Calculations with PBEsol in Quantum ESPRESSO 7.5 are used to find the biaxial strain in the (001) plane at which Li4NF (I4_1/a) has a band gap of 2.23 eV. A deviation of up to 0.02 eV is accepted. The available settings are -2.4, -1.2, 0, +1.2 and +2.4 %, and no others can be run.

The search starts at -1.2 %. The result is 2.32 eV. That is too high. One run does not show which way to go, so a second run is made at +1.2 %. It gives 2.14 eV. A linear estimate from the last two runs points to about 0.0 %. The closest setting on offer is 0 %. It gives 2.23 eV. That lies within the tolerance around the target of 2.23 eV. The search stops here.

The runs above are gathered in one table, in the order of calculation.

```
strain (%)  band gap (eV)
-1.2                 2.32
1.2                  2.14
0                    2.23
```